We search among 16 crystals that contain magnesium for one with a band gap of 0.804 eV within 0.200 eV, computing one candidate at a time with PBEsol in GPAW. We take the crystal structures as relaxed with LDA and do not relax them again. The mean atomic mass is already known for every candidate. The table lists it:

```
candidate,structure,mean atomic mass (u)
MgZnO2,Cm,30.4
Mg2HfGeO6,R3,39.6
MgSiO3,C2/m,20.1
MgTiO3,I4/mcm,24.0
MgZnCu,Imma,51.1
MgMn2Se4,spinel,64.3
Mg5ZnO6,P-3m1,23.6
Mg6ZnCdSe8,Cmmm,59.7
MgZnCdO3,Cm,41.7
MgZn2CdO4,P-4m2,41.4
MgZn3Sn2Se6,P31m,77.6
MgV2O6,C2/m,24.7
Mg2SiGeN4,Pc,25.7
MgZn2CdO4,P3m1,41.4
MgHgSe2,R3m,95.7
MgAg2Pt2Pb,Imm2,139.6
```

Among crystals that contain magnesium, a higher mean atomic mass has mostly gone together with a smaller band gap in earlier results, and the search makes use of this.

1. We start with Mg2SiGeN4. The calculation gives 3.617 eV.
2. Since the result is too high, we go to a higher mean atomic mass: MgZn3Sn2Se6, at 77.6 u, gives 0.183 eV.
3. Drawing a straight line through the last two results, we expect the target at a mean atomic mass of about 68.2 u. The nearest candidate left is MgMn2Se4 (64.3 u), which yields 0.000 eV.
4. The result for MgMn2Se4 moves away from the target, against the rule of thumb. The mean atomic mass is not all that counts. We continue the search. Since the result is too low, we go to a lower mean atomic mass: MgZnCu, at 51.1 u, gives 0.000 eV.
5. Since the result is too low, we go to a lower mean atomic mass: Mg2HfGeO6, at 39.6 u, gives 4.238 eV.
6. A straight line through the last two results puts the target at a mean atomic mass of about 48.9 u. Among the remaining candidates MgZnCdO3 comes nearest (41.7 u), and it gives 0.757 eV.

The value meets the target of 0.804 eV within the tolerance, so this crystal is the one we want.